## Searching crystals that contain aluminium for a chosen band gap

The target is a band gap of 1.5 eV, within 0.1 eV, and the candidates are 11 crystals that contain aluminium. Calculations with PBE in VASP are run for one of them at a time. The crystal structures were relaxed beforehand with PBEsol.

We already know the mean atomic mass of all candidates, as follows.

```
candidate             mean atomic mass (u)
Sc2AlInN4 (Pmmm)                      36.0
ZrAl2PbO6 (I-42m)                     44.8
Sr4AlGa3Si4H4 (P3m1)                  43.9
AlInO3 (Cc)                           38.0
NaAlPb (P4/nmm)                       85.7
Y3ScAl4In4N12 (P3m1)                  43.6
Al4In2As3P3 (P3m1)                    54.6
GaAlAs2 (Ima2)                        61.6
Al2W (P6_3/mmc)                       79.3
AlFeCo2 (Heusler)                     50.2
Ta3Al3N8 (Pm)                         52.6
```

Earlier results for crystals that contain aluminium show that those with a higher mean atomic mass mostly have a smaller band gap, and this guides the choice.

1. We start with NaAlPb, which gives 0.0 eV.
2. The result falls short of the target. Next comes Al4In2As3P3, with a lower mean atomic mass of 54.6 u, and it gives 1.0 eV.
3. From a linear estimate based on the last two results, the target lies at a mean atomic mass of about 39.0 u. The nearest remaining candidate, AlInO3 with 38.0 u, gives 2.4 eV.
4. The straight line through the two most recent results meets the target at a mean atomic mass near 48.7 u. So AlFeCo2 is next, at 50.2 u, and it gives 0.0 eV.
5. Treating the last two results as lying on a straight line, we expect the target near a mean atomic mass of 42.6 u. We take Y3ScAl4In4N12, whose mean atomic mass of 43.6 u is closest, and get 1.6 eV.

With this crystal the target of 1.5 eV is met, and the search ends after five runs.